This section searches 14 crystals of space group R-3c for one with a volume per atom of 26.872 Å³. A deviation of 0.700 Å³ is allowed. Each candidate is calculated separately with PBE in Quantum ESPRESSO. The following table gives the mean atomic mass of each candidate, which is already known.

| candidate | mean atomic mass (u) |
|---|---|
| LiBiO3 | 52.8 |
| ScBO3 | 20.8 |
| Sr4PdO6 | 50.3 |
| YTiO3 | 37.0 |
| AgNO3 | 34.0 |
| CdCO3 | 34.5 |
| IrF3 | 62.3 |
| Cs6Br4O | 103.0 |
| Sr4HfO6 | 56.8 |
| WO3 | 58.0 |
| In2O3 | 55.5 |
| LaLuO3 | 72.4 |
| LaCrO3 | 47.8 |
| FeCO3 | 23.2 |

Earlier results for crystals of space group R-3c show a trend. Those with a higher mean atomic mass mostly have a larger volume per atom. We use this to guide the choice.

First, IrF3 is calculated. The result is 12.845 Å³. The last result is below the target. So I looked for a higher mean atomic mass. Cs6Br4O has a mean atomic mass of 103.0 u and gives 45.349 Å³. A linear estimate from the last two results gives a mean atomic mass of about 79.9 u. The closest remaining candidate is LaLuO3, at 72.4 u. Its result is 14.648 Å³. After three runs, no matching crystal was found. The search rule and the earlier results set the expected mean atomic mass between 72.4 u and 103.0 u. However, no untried candidate has a mean atomic mass in this interval. The nearest result belongs to LaLuO3, with a value of 14.648 Å³.